The question addressed here is which of 14 crystals that contain platinum reaches a volume per atom of 17.75 Å³, allowing a deviation of 0.20 Å³. Candidates were calculated singly with BEEF-vdW in VASP.

The following table gives the previously known mean atomic mass for every candidate.

| candidate | structure | mean atomic mass (u) |
|---|---|---|
| PtIrSi2 | Pmc2_1 | 110.87 |
| Al7CoNi4Pt2 | Pm | 62.34 |
| Pt2WMo5 | P-4m2 | 131.72 |
| Pt4Se3S | Pm-3m | 131.16 |
| CuPtMo2 | Pmm2 | 112.63 |
| TaPt | P4/mmm | 188.01 |
| PtS | rock salt | 113.57 |
| Au3Pt | Cu3Au type | 196.50 |
| PtW3 | Pm-3n | 186.65 |
| AuPt | CsCl type | 196.03 |
| Pd3Pt | Cu3Au type | 128.59 |
| VPt2 | Immm | 147.03 |
| Nb2PtW | Amm2 | 141.18 |
| Cu2Pt | Cmcm | 107.39 |

The selection is guided by earlier results for crystals that contain platinum: in these, a higher mean atomic mass mostly goes with a larger volume per atom.

The first candidate is Cu2Pt, whose volume per atom comes out as 13.65 Å³. As the result falls short of the target, the search moves to a higher mean atomic mass. The next candidate, Au3Pt (196.50 u), yields 17.88 Å³. This crystal meets the target within the tolerance and is the one sought.